The question here is at which biaxial strain in the (0001) plane the strain normal to the plane of Zr2HfTi2N5 (R3m) reaches 1.162 %, to within 0.100 %. We answer it with PBEsol calculations in Quantum ESPRESSO. Only the settings -1.5, -0.75, +0.75 and +1.5 % are available for runs.

Starting at +0.75 %, the result is -0.598 %. As a crystal that is stretched in a plane usually gets thinner across it, and the result so far is too low, -1.5 % is tried next. It yields 1.183 %. That is within the tolerance, and the search is complete.